Using HSE06+D3(BJ) in VASP, we determine the thickness of a hydrogen-capped film with (110) faces at which SnC (zinc blende) attains an electron affinity of 2.48 eV, to within 0.04 eV. The structures come from a prior relaxation with PBEsol. We compute this quantity only at 3.6, 5.3, 7.1 and 8.9 Å.

The first run, at 3.6 Å, gives 1.57 eV. Because the first run sits at an extreme setting and its value falls short of the target, every remaining candidate lies on one side. The next run uses 5.3 Å and yields 2.07 eV. This moves toward the target without reaching it. A further step to 7.1 Å gives 2.12 eV. Moving further, to 8.9 Å, gives 2.45 eV, as the previous step went the right way but stopped short of the target. With this value inside the tolerance around the target of 2.48 eV, the search concludes.

The following table collects every run in the order we carried it out.

```
thickness (Å)  electron affinity (eV)
3.6                              1.57
5.3                              2.07
7.1                              2.12
8.9                              2.45
```